The aim is to find the share of O replaced by As at which Ta2O5 (Pmmn) has a lattice parameter b of 13.26 Å, to within 0.05 Å. Calculations use SevenNet-l3i5 in SevenNet. Runs are possible only at 0, 2.5, 5 and 10 %, so the answer is limited to these settings.

A first run at 2.5 % yields 13.37 Å. This is too high, and one run does not show which way to go. A second run at 5 % gives 13.67 Å. Reversing direction, the run at 0 % returns 13.12 Å. The search ends without a match. Settings 0 % and 2.5 % are neighbours, and their results enclose 13.26 Å, yet both fall outside the tolerance. Closest is 2.5 % at 13.37 Å. Linear interpolation puts the target near 1.4 %.